The aim of this part of the work was to locate the pressure for which the Grüneisen parameter of KTaO3 (cubic perovskite) equals 0.914 within a tolerance of 0.030. The calculations were carried out with PBEsol in Quantum ESPRESSO 7.5. Since runs are possible only at 0, 2, 4 and 6 GPa, the answer is restricted to these values.

The first calculation, at 0 GPa, gives 1.484. With the first run at the edge of the range giving too high a value, the search could continue in one direction only, and the run at 2 GPa then gave 1.246. From a linear estimate through the previous two runs, the target should lie at about 4.8 GPa. The closest setting that can be used is 4 GPa, and it gives 1.065. Drawing a straight line through the last two points suggests that the target is reached at roughly 5.7 GPa. At the nearest available setting, 6 GPa, the calculation yields 0.916. This value lies within the tolerance, so the search was complete after four runs.

A complete record of the runs discussed above is given in the table that follows, in the order of their execution.

```
pressure (GPa)  Grüneisen parameter at 300 K
0                                      1.484
2                                      1.246
4                                      1.065
6                                      0.916
```